For TiPbO4 (Cmmm), the biaxial strain in the (001) plane that brings the band gap to 0.893 eV within 0.020 eV was sought through calculations with PBEsol in GPAW 26.7.0. The structures used had been relaxed beforehand with LDA. No settings other than -1.2, 0, +1.2 and +2.4 % can be used in the calculations.

The calculation at +2.4 %, the first of the series, gave 0.769 eV. Since the first run, at the outermost setting, gave too low a value, only one direction was left open. Accordingly, 0 % was examined next, and 0.930 eV was obtained. With the target enclosed by the runs at 0 % and +2.4 %, the setting +1.2 % was chosen in between. It yielded 0.846 eV. The search was concluded without success. Neighbouring settings 0 % and +1.2 % give results on either side of 0.893 eV, but outside the tolerance. A linear estimate puts the target at roughly +0.5 %, while the best available result is 0.930 eV, for 0 %.